For ZrGePb2O6 (Amm2), the question is which biaxial strain in the (100) plane gives an electronic permittivity of 6.097, within 0.010. Calculations with PBEsol, run in VASP, are used to answer it. The runs were limited to -3.6, -2.4, -1.2 and 0 %, and any answer has to be chosen from among these settings.

We begin at 0 %, where the calculation gives 5.964. Run one used an extreme setting and fell short of the target. With only one direction left to try, -1.2 % came next and gave 6.032. A linear estimate from the last two results puts the target near -2.3 %. We run the closest available setting, -2.4 %, and obtain 6.100. Since this lies within the tolerance, the search is finished.

Each run mentioned above appears in the table below, listed in the order of execution.

```json
[
  {"strain (%)": 0, "electronic relative permittivity": 5.964},
  {"strain (%)": -1.2, "electronic relative permittivity": 6.032},
  {"strain (%)": -2.4, "electronic relative permittivity": 6.100}
]
```